For a set of 9 crystals of three elements, a candidate with a band gap of 0.46 eV, within 0.10 eV, was sought. The calculations were performed with GPAW 26.7.0 and PBEsol, one candidate at a time. The crystal structures had been relaxed beforehand with LDA.

Values of the mean atomic mass, available for all candidates beforehand, are collected below.

\begin{tabular}{lrr}
\hline
candidate & structure & mean atomic mass (u) \\
\hline
Zr3Ti3Hg2 & R32 & 102 \\
Hf3TiN4 & Pm-3m & 80 \\
CsGe3P3 & Pmc2\_1 & 63 \\
LaGa3Cu & I-4m2 & 82 \\
CaMoO4 & I4\_1/a & 33 \\
NiHO2 & Cmcm & 23 \\
AlInS3 & P6\_3/mmc & 48 \\
TaGaO4 & C2 & 52 \\
ZrPtSi2 & Pmn2\_1 & 86 \\
\hline
\end{tabular}

Candidates were selected with the help of earlier results for crystals of three elements, which show that a higher mean atomic mass mostly coincides with a smaller band gap.

The calculation for CaMoO4, chosen as the first candidate, yielded 3.31 eV.

The value being above the target, the next candidate was ZrPtSi2, which has a higher mean atomic mass (86 u). It gave 0.00 eV.

Fitting a straight line to the last two results pointed to a mean atomic mass of about 79 u. Next was Hf3TiN4, with 80 u, the nearest available. Result: 0.00 eV.

Since the value fell short of the target, CsGe3P3, with a lower mean atomic mass of 63 u, was calculated next, yielding 0.69 eV.

The search did not yield the wanted crystal. According to the rule followed and the results collected, its mean atomic mass should lie between 63 u and 80 u. No candidate that remains untried has a mean atomic mass in this interval. The closest result was obtained for CsGe3P3, for which 0.69 eV was computed.